Among 12 crystals of two elements, one with a minimum direct gap of 8.039 eV, within 0.200 eV, was to be found. Candidates were calculated one at a time with PBEsol+D3 in GPAW. Before these calculations, the structures were relaxed with PBEsol.

For each candidate, the mean atomic mass, which was known beforehand, is given in the following table.

| candidate | structure | mean atomic mass (u) |
|---|---|---|
| SiC | wurtzite | 20.0 |
| BAs | zinc blende | 42.9 |
| SiC | zinc blende | 20.0 |
| Mg2C | antifluorite | 20.2 |
| InS | Pnnm | 73.4 |
| Cu2O | Pn-3m | 47.7 |
| MgF2 | P6_222 | 20.8 |
| SnO2 | P4_2/mnm | 50.2 |
| GaN | wurtzite | 41.9 |
| MgSe | zinc blende | 51.6 |
| BeF2 | P6_222 | 15.7 |
| NaCl | rock salt | 29.2 |

Earlier results for crystals of two elements show that those with a higher mean atomic mass mostly have a smaller minimum direct gap, and this was used to guide the choice of candidates.

The search was started with InS, which gave 1.469 eV.

To bring the result up, MgF2 was taken next, as its mean atomic mass of 20.8 u is lower. It gave 6.506 eV.

Too low, so the search moved to a lower mean atomic mass, choosing BeF2 at 15.7 u. It gave 8.099 eV.

This lies within the tolerance, and the search was stopped after three runs, with this crystal as the result.